## Finding the pressure that gives Bi2Se3 (R-3m) the wanted maximum zone-centre phonon frequency without LO shift

At which pressure does Bi2Se3 (R-3m) have a maximum zone-centre phonon frequency without LO shift of 187 cm⁻¹? We accept a deviation of 1 cm⁻¹. The calculations use PBE+D3(BJ) in VASP. The available settings are 0, 1.5, 3 and 6 GPa. No other values can be used.

First we calculate at 0 GPa. This gives 178 cm⁻¹.

The first setting was at the edge of the range. Its result is too low. The remaining settings all lie on one side of it. Next comes 1.5 GPa, which gives 183 cm⁻¹.

A linear estimate from the last two runs gives about 2.7 GPa. The nearest setting available is 3 GPa. There we get 188 cm⁻¹.

That meets the target of 187 cm⁻¹. No more runs are needed.